The task in this exercise is to find the pressure that brings the lattice parameter b of MgZn2SnO4 (C2/m) to 3.02 Å, to within 0.01 Å, using SevenNet-0 as implemented in SevenNet. Calculations are available only at the following settings: 0, 4, 8 and 12 GPa.

Starting at 4 GPa, the calculation yields 3.04 Å. So far the result is too high. We know that pressure usually shortens the lattice parameters. Following that, the next run uses 8 GPa and yields 3.02 Å. That value lies close enough to the target of 3.02 Å, and the search stops after two runs.